Runs with WC in Elk 10.4.9 are used to find the biaxial strain in the (0001) plane at which the density of states near the Fermi level of MoP (WC type) equals 0.414 states/eV per atom within 0.005 states/eV per atom. All structures were taken after a relaxation with PBEsol. Calculations are available only at the following settings: -1.2, 0, +1.2 and +2.4 %.

Starting at 0 %, the run gives 0.385 states/eV per atom.

The value is below the target, but the direction is not yet known, so we try −1.2 %. This gives 0.363 states/eV per atom.

The last two runs, joined by a straight line, point to about +1.6 %. The run at +1.2 %, the nearest setting, gives 0.415 states/eV per atom.

The result is close enough to the target of 0.414 states/eV per atom, and the search stops here.